**Search for the pressure that gives AlCuO2 (P6_3/mmc) a target density**

At which pressure does AlCuO2 (P6_3/mmc) have a density of 5.17 g/cm³? A deviation of up to 0.02 g/cm³ is accepted. The search uses PET-OMAD-S calculations run in UPET 0.3.1. Runs are possible only at the following settings: 0, 4, 8 and 12 GPa.

Run 1: 0 GPa. Result: 5.13 g/cm³. The current value is too low. It is known that pressure raises the density. The next setting is chosen on that basis. The run uses 4 GPa. It gives 5.24 g/cm³. Between 0 GPa and 4 GPa there is no further setting. Their results enclose the target of 5.17 g/cm³. Each result is outside the tolerance. The nearest is 0 GPa. It gives 5.13 g/cm³. The target would be reached at about 1.5 GPa on a straight line.